Using PBE in SIESTA 5.4.2, I compute the density of states near the Fermi level of one candidate after another among 15 crystals that contain iridium until one is at 0.957 states/eV per atom to within 0.030 states/eV per atom. Geometries: relaxed earlier with PBEsol, then kept fixed for these calculations. Known beforehand for all candidates: the mean atomic mass, as follows.

| candidate | structure | mean atomic mass (u) |
|---|---|---|
| CoNiIrSi6 | I4mm | 53 |
| Al3CuPtIr | Pmmm | 89 |
| PdIrGe | P4/nmm | 124 |
| Co2NiIr | P3m1 | 92 |
| AgIr2W | P4/mmm | 169 |
| TiIrSi2 | Pmmm | 74 |
| IrRu4 | Cm | 119 |
| RhIr3 | C2/m | 170 |
| MnAl2Pt4Ir | R-3m | 135 |
| AlCo2Ir | Immm | 84 |
| BaIr2P2 | I4/mmm | 117 |
| Al4CuIr | P4/mmm | 61 |
| Al3Ir | P-6m2 | 68 |
| CaIrO3 | Cmcm | 56 |
| NiIr2SiGe2 | P3m1 | 103 |

Earlier results for crystals that contain iridium show that those with a higher mean atomic mass mostly have a higher density of states near the Fermi level. I use this to choose the next candidate. The first candidate is NiIr2SiGe2, and its density of states near the Fermi level comes out as 0.552 states/eV per atom. That is too low, so next is a crystal with a higher mean atomic mass: AgIr2W, at 169 u. It gives 0.786 states/eV per atom. Below target. Next candidate: RhIr3, mean atomic mass 170 u, which is higher. It gives 0.970 states/eV per atom. The result for RhIr3, 0.970 states/eV per atom, is close enough to 0.957 states/eV per atom. That took three runs.